## Determination of the share of Al replaced by Ga required for a given volume per atom of AlAgS2 (P3m1)

For AlAgS2 (P3m1), the share of Al replaced by Ga is sought at which the volume per atom equals 18.842 Å³ within a tolerance of 0.030 Å³. The calculations use optB86b-vdW in VASP 6.6.1. At settings other than 0, 33.3, 66.7 and 100 %, no runs could be done.

A first run is made at 66.7 %. It gives 18.661 Å³.

As the value is too low and its dependence on the setting is not yet known, a second calculation is performed at 0 %. It yields 18.270 Å³.

Drawing a straight line through the two most recent results gives an estimate of about 98 %. At the nearest available setting, 100 %, the value is 18.842 Å³.

Since this value satisfies the tolerance, the search terminates after three runs.

All runs of this section are collected in the following table in chronological order.

\begin{tabular}{lr}
\hline
share replaced (\%) & volume per atom (Å³) \\
\hline
66.7 & 18.661 \\
0 & 18.270 \\
100 & 18.842 \\
\hline
\end{tabular}